**Biaxial strain in the (0001) plane required for a target minimum direct gap in KLiTa2O6 (R3)**

Sought: the biaxial strain in the (0001) plane that gives KLiTa2O6 (R3) a minimum direct gap of 2.83 eV ± 0.02 eV. Method: PBE. Program: CP2K. Structures: relaxed with PBEsol prior to the calculations reported here. Calculations are available only at -1.5, -0.75, 0, +0.75 and +1.5 %.

Starting at 0 %, the value obtained is 2.96 eV.
This is too high. The direction of the dependence is not yet known, so a second run is made at +0.75 %. It gives 2.84 eV.
This satisfies the tolerance for the target value 2.83 eV, and the search ends after two runs.